Question: which biaxial strain in the (110) plane gives BaSrTiRuO6 (P4mm) a density of 6.33 g/cm³, to within 0.01 g/cm³? Runs with VASP at the PBE level settle it. No setting other than -2.25, -1.5, -0.75 and 0 % can be run.

A first calculation at -1.5 % yields 6.27 g/cm³.

Because stretching a crystal usually lowers its density, a result that is too low points to -2.25 %. That run gives 6.33 g/cm³. That is within tolerance, so no further run is needed. The search took two runs.